Using GPAW with GLLB-SC, we locate the pressure at which BiSbTe3 (P3m1) reaches a band gap of 0.42 eV to within 0.02 eV. The crystal structures come from a prior relaxation with r2SCAN+D3(BJ). The available settings are limited to 0, 0.5, 1 and 2 GPa.

At 0 GPa, the first calculation yields 0.58 eV. The result at the extreme setting exceeds the target, which leaves settings on a single side. Of these, 1 GPa is the next to run, and it returns 0.45 eV. The last step went the right way but not far enough, so we continue to 2 GPa. This gives 0.36 eV. The search ends without a match. The neighbouring settings 1 GPa and 2 GPa bracket the target of 0.42 eV, yet both results lie outside the tolerance. 1 GPa comes closest, at 0.45 eV, and a straight line between the two results crosses the target near 1.33 GPa.